Selecting among crystals of space group P4/mmm a crystal with a prescribed volume per atom

From 12 crystals of space group P4/mmm, a crystal is to be identified whose volume per atom is 24.32 Å³, within 0.40 Å³. The volume per atom is obtained one candidate at a time from r2SCAN-L calculations in VASP 6.6.1.

The table below lists the mean atomic mass of each candidate, which is already known.

| candidate | mean atomic mass (u) |
|---|---|
| FeNi | 57 |
| CaCuO2 | 34 |
| SrCuO2 | 46 |
| NiPt | 127 |
| MgCuO2 | 30 |
| In2Au | 142 |
| Al3Ni2Rh | 50 |
| Al2TeS | 53 |
| Ti2NiW | 85 |
| SrAgO2 | 57 |
| Ti2InW | 99 |
| VGa | 60 |

Earlier results for crystals of space group P4/mmm show that those with a higher mean atomic mass mostly have a larger volume per atom. This guides the choice of candidates.

1. The first candidate is Al2TeS, whose volume per atom comes out as 21.35 Å³.
2. Since the value is too low, a candidate with a higher mean atomic mass is chosen, namely Ti2NiW (85 u). The calculation gives 14.84 Å³.
3. The value for Ti2NiW departs from the target, contrary to expectation from the mean atomic mass. Other factors evidently play a part. The search proceeds. Since the value is too low, a candidate with a higher mean atomic mass is chosen, namely In2Au (142 u). The calculation gives 24.08 Å³.

This crystal is therefore the one sought, and the search ends.